## A worked example: screening crystals of space group P6_3/mmc by mean nearest-neighbour distance

The task is to pick, from 15 crystals of space group P6_3/mmc, a crystal whose mean nearest-neighbour distance is 2.483 Å, give or take 0.040 Å. Each candidate is calculated in turn with r2SCAN, using VASP.

To guide the search, we can use the mean atomic mass, which is known for all candidates. Here it is:

```json
[
  {"candidate": "Sc2In", "mean atomic mass (u)": 68.24},
  {"candidate": "YOs2", "mean atomic mass (u)": 156.46},
  {"candidate": "GaHg3", "mean atomic mass (u)": 167.87},
  {"candidate": "TaAs", "mean atomic mass (u)": 127.94},
  {"candidate": "GaMo2C", "mean atomic mass (u)": 68.41},
  {"candidate": "GaInSe3", "mean atomic mass (u)": 84.29},
  {"candidate": "MgSe2", "mean atomic mass (u)": 60.75},
  {"candidate": "Cs2Se", "mean atomic mass (u)": 114.93},
  {"candidate": "Zr2TeC", "mean atomic mass (u)": 80.51},
  {"candidate": "Ta2PC", "mean atomic mass (u)": 101.22},
  {"candidate": "MoAs", "mean atomic mass (u)": 85.44},
  {"candidate": "CuScO2", "mean atomic mass (u)": 35.12},
  {"candidate": "Nb2BAs", "mean atomic mass (u)": 67.89},
  {"candidate": "Ti3Pb", "mean atomic mass (u)": 87.70},
  {"candidate": "ScN", "mean atomic mass (u)": 29.48}
]
```

Earlier results for crystals of space group P6_3/mmc show that those with a higher mean atomic mass mostly have a larger mean nearest-neighbour distance as well. We can use this to guide our choice among the candidates.

First we take Cs2Se, for which the mean nearest-neighbour distance is 3.654 Å. The result is above the target. Moving to a lower mean atomic mass leads to ScN, whose mean atomic mass is 29.48 u. The calculation gives 2.150 Å. A linear estimate from the last two results suggests a mean atomic mass of about 48.40 u. Among the crystals still left, MgSe2 is nearest, at 60.75 u. Its result is 2.495 Å. We can stop here: this crystal meets the target of 2.483 Å.